## Target density for CoNi3 (I4/mmm): search over strain along [001] under uniaxial stress

At which strain along [001] under uniaxial stress does the density of CoNi3 (I4/mmm) come to 9.415 g/cm³, within 0.004 g/cm³? Calculations with PBEsol in VASP are used to answer this. Runs can be performed at 0, +1, +2 and +3 %, and at no other setting.

Starting at +2 %, the calculation returns 9.356 g/cm³. It is known that stretching a crystal usually lowers its density. As the value was too low, the search moved to +1 %, and the result was 9.386 g/cm³. The linear estimate from the last two runs is about 0.0 %. The run is made at 0 %, the nearest available setting, and gives 9.414 g/cm³. The deviation from the target is within the tolerance. The search therefore ends.